At what strain along [1-100] under uniaxial stress does the volume per atom of WSiC2 (R3m) equal 11.587 Å³ to within 0.007 Å³? This is determined by r2SCAN calculations in VASP 6.6.1. Runs can be performed at -0.8, 0, +0.8 and +1.6 %, and at no other setting.

Starting at +0.8 %, the result is 11.686 Å³.
The setting 0 % is chosen next, since the value so far is too high and stretching a crystal usually gives it more volume. The calculation at 0 % gives 11.640 Å³.
From the last two runs a linear estimate gives about -0.92 %, so the next run is at -0.8 %, the nearest setting to it. It returns 11.589 Å³.
The tolerance is met, and no further runs are needed. The search took three runs.